Which of 11 films with (010) faces has an ionisation energy of 6.0 eV, within 0.1 eV? Candidates are calculated one at a time, using PBE in VASP 6.6.1. The structures were relaxed beforehand with PBEsol. Earlier calculations supply the band gap for each candidate. The table below gives them.

| candidate | crystal structure | film | band gap (eV) |
|---|---|---|---|
| Al5InP6(010) | Cm | 11.7 Å | 1.23 |
| LiAuTe4(010) | P2/c | 13.1 Å | 0.52 |
| Si6Ge3C(010) | Cm | 7.5 Å | 0.18 |
| NaLiS2(010) | C2/m | 6.9 Å | 0.94 |
| Ge2SnTe3(010) | Cm | 8.5 Å | 0.51 |
| AlIn2Sb2P(010) | Imm2 | 8.8 Å | 0.41 |
| AlInCu2O4(010) | C2/m | 7.6 Å | 0.31 |
| Sr2ZnWO6(010) | P2_1/c | 11.2 Å | 2.21 |
| CdPbO2(010) | P2_1/m | 6.0 Å | 1.99 |
| GaCuSeS(010) | Cc | 15.4 Å | 0.95 |
| CaC2(010) | C2/c | 6.1 Å | 1.74 |

The choice is guided by earlier results for films with (010) faces. There, a larger band gap usually means a higher ionisation energy.

First up: AlInCu2O4(010), with a calculated ionisation energy of 4.5 eV. Too low. CdPbO2(010), with a larger band gap of 1.99 eV, comes next. It yields 4.9 eV. The result is too low. Next is Sr2ZnWO6(010), with a larger band gap (2.21 eV). It gives 6.0 eV. This crystal fits the requirement. No further candidates are needed.